Selection among crystals of space group Imm2 by band gap

Candidates: 16 crystals of space group Imm2. The band gap of each is calculated in turn with LDA in CP2K 2026.2 until one reaches 0.620 eV within 0.080 eV. Structural relaxation was done separately, with r2SCAN, prior to these calculations.

Each candidate's mean atomic mass is available in advance, as listed:

| candidate | mean atomic mass (u) |
|---|---|
| Al2Ga2InN5 | 37.83 |
| MgZn4S4O | 43.01 |
| Ga2In3As5 | 85.85 |
| Mg4Cd3O7 | 39.03 |
| In3As2P | 87.55 |
| TiFePbBiO6 | 61.59 |
| MgZn4S5 | 44.61 |
| Al2Ga2InP5 | 46.31 |
| GaSbTeS2 | 76.64 |
| Si5GeC4 | 26.11 |
| MgAl2Ga2CdO8 | 32.72 |
| Al2Ga2InAs5 | 68.28 |
| KLaAs | 84.31 |
| In3SbAsP | 95.35 |
| GaIn2Sb2As | 102.97 |
| Si4Ge5Sn | 59.42 |

Earlier results for crystals of space group Imm2 show that a higher mean atomic mass mostly goes with a smaller band gap. This guides the choice among crystals of space group Imm2.

The first candidate is In3As2P, with a band gap of 0.000 eV. The last value is too low. Moving to a lower mean atomic mass, the next candidate is Al2Ga2InAs5, with 68.28 u. It gives 0.515 eV. Joining the last two results by a straight line gives a mean atomic mass of roughly 64.35 u for the target. The closest candidate left is TiFePbBiO6, with 61.59 u. It gives 0.658 eV. This is the crystal sought, and the search ends.